You wanted to know what biaxial strain in the (11-20) plane brings the strain normal to the plane of CdSe (wurtzite) to -1.6 %, give or take 0.2 %. I ran PBE calculations in the unnamed plane-wave code to find out. We can run at -1.6, -0.8, +0.8 and +1.6 %, but not at anything in between or beyond those.

To begin with I did a run at -1.6 % and got 1.7 %. So far the value had come out too high. As a crystal that is stretched in a plane usually gets thinner across it, the sensible next step was -0.8 %, and that run gave 0.8 %.

Going by a straight line through the two most recent runs, the target should lie near +1.33 %. I used the nearest available setting, +1.6 %, which gave -1.6 %. That falls within the tolerance, so no further runs were needed.